Looking through crystals that contain oxygen for a target density

The goal here is to find, among 8 crystals that contain oxygen, a crystal with a density of 6.015 g/cm³, within 0.100 g/cm³. Each candidate is calculated separately with revTPSS in VASP. The table below lists the mean atomic mass of each candidate, which is already known.

```
candidate           mean atomic mass (u)
SrAl2PbO6 (P4/mmm)                    44
YBi2ClO4 (P4/mmm)                     76
GaInO3 (R32)                          47
Li2TaAsO6 (R-3)                       37
TiGe2O6 (C2/c)                        32
K2CdSe2O6 (R-3m)                      40
GeSnO4 (I-4m2)                        43
ZrWMoO8 (Cm)                          45
```

In earlier results for crystals that contain oxygen, the mean atomic mass and the density mostly rise together, so a higher mean atomic mass points to a higher density. This guides the choice.

We begin with K2CdSe2O6. Its density comes out as 4.052 g/cm³.

Too low. The next choice is ZrWMoO8, with a higher mean atomic mass of 45 u, and it yields 4.330 g/cm³.

The linear estimate from the last two results is a mean atomic mass of about 75 u. The closest remaining candidate is YBi2ClO4, with 76 u, and it yields 7.584 g/cm³.

The value lies above the target. We therefore choose a crystal with a lower mean atomic mass, namely GaInO3 (47 u), which gives 6.783 g/cm³.

After four runs, the search ends without a match. From the results so far and the rule that guided the search, the crystal we are looking for should have a mean atomic mass between 45 u and 47 u. However, none of the untried candidates falls in that range. The closest result was that of GaInO3, at 6.783 g/cm³.